### Searching over the biaxial strain in the (111) plane to reach a target volume per atom for AlN (zinc blende)

For AlN (zinc blende), we looked for the biaxial strain in the (111) plane at which the volume per atom was 10.384 Å³, give or take 0.020 Å³. We ran MEAM in LAMMPS at one setting after another. We could only run calculations at -2, -1, 0, +1 and +2 %, so we limited the search to these settings.

We began with a run at -2 %, which gave 10.171 Å³.
We were too low at this stage. Since stretching a crystal usually gives it more volume, we moved to 0 %, on the side that should correct this. That run gave 10.397 Å³.
Since this was close enough to the target of 10.384 Å³, no further runs were needed.